### How to tune the mean nearest-neighbour distance of AlH3 (Fd-3m) through the share of Al replaced by Ga

We look for the share of Al replaced by Ga at which AlH3 (Fd-3m) has a mean nearest-neighbour distance of 1.735 Å. A result within 0.001 Å of this counts as a match. All runs use PBEsol in VASP 6.6.1. The settings available to us are limited to 0, 25, 50, 75 and 100 %, so the search has to stay within these values.

The first run, at 25 %, gives 1.725 Å. So far the value is too low. To learn which way to move, we need a second point, and we take it at 0 %. The result is 1.720 Å.

The last two runs define a straight line, and that line reaches the target near 75 %. The closest setting on offer is 75 %. It gives 1.735 Å. This is close enough to the target of 1.735 Å, so the search ends after three runs.